# Searching among crystals of space group F-43m that contain tin for a chosen bulk modulus

The task is to pick out, from 14 crystals of space group F-43m that contain tin, one that has a bulk modulus of 109.48 GPa within 5.00 GPa. We calculate the bulk modulus for a single candidate at a time with PBEsol, run in VASP 6.6.1. The volume per atom of each candidate is already known from earlier calculations, and the table below lists it.

| candidate | volume per atom (Å³) |
|---|---|
| SiSn6O8 | 18.14 |
| LiMgRhSn | 15.97 |
| Li2CuSn | 15.01 |
| Mg4SiSnO8 | 10.42 |
| MgCuPdSn | 16.11 |
| BaSrTiSnO6 | 13.00 |
| LiZnPtSn | 15.64 |
| CsRbSnI6 | 42.37 |
| LiMgPtSn | 16.50 |
| Cd4SiSnO8 | 12.85 |
| Li2HgSn | 18.93 |
| BaNaNbSnO6 | 13.16 |
| Si5SnN8 | 9.08 |
| Cu4AuSn | 13.94 |

For crystals of space group F-43m that contain tin, earlier results suggest that a larger volume per atom usually goes together with a lower bulk modulus. This gives us a useful hint about which candidate to try next. Our first choice is BaSrTiSnO6. Its bulk modulus turns out to be 167.14 GPa. This is too high, so we next try a crystal with a larger volume per atom: Li2HgSn, whose volume per atom is 18.93 Å³. It gives 44.31 GPa. Estimate by straight line: volume per atom ≈ 15.78 Å³. Next LiZnPtSn (15.64 Å³): 109.10 GPa. With this result we have found the crystal we were after, and no further calculations are needed. In total, the search for 109.48 GPa took three runs.